For InAlN2 (I-42d), the thickness of a film with (110) faces is changed until the mean nearest-neighbour distance is 1.899 Å, within 0.002 Å. All runs are done with PBE in VASP 6.6.1. Only the values 5, 6.7, 8.4 and 10.1 Å can be sampled in the calculations.

The starting point is 10.1 Å. It gives 1.935 Å. Run one used the outermost setting, and the value came out too high. The remaining settings are all on one side. The search moved to 6.7 Å. This run gave 1.914 Å. The value moved toward the target but did not reach it. The next run goes further, to 5 Å. It gives 1.900 Å. The result is within the tolerance, so the search stops. In total we made three runs.

The table below lists all runs in the order in which they were made.

```json
[
  {"thickness (Å)": 10.1, "mean nearest-neighbour distance (Å)": 1.935},
  {"thickness (Å)": 6.7, "mean nearest-neighbour distance (Å)": 1.914},
  {"thickness (Å)": 5, "mean nearest-neighbour distance (Å)": 1.900}
]
```